**HfTaSe2S2 (single layer): search over share of Se replaced by Te for a target mean nearest-neighbour distance**

Target for HfTaSe2S2 (single layer): a mean nearest-neighbour distance of 2.556 Å, within 0.004 Å. I change the share of Se replaced by Te and calculate each setting with PET-OMat-S in UPET. The settings open to me are 0, 25, 50, 75 and 100 %, and nothing else.

Run 1 at 50 %: 2.575 Å. The value is above the target. To find out which way to move, I ran 0 %, which gives 2.538 Å. The linear estimate from the last two runs is about 24 %. I used 25 %, the closest setting, and got 2.556 Å. Close enough to 2.556 Å. Search done.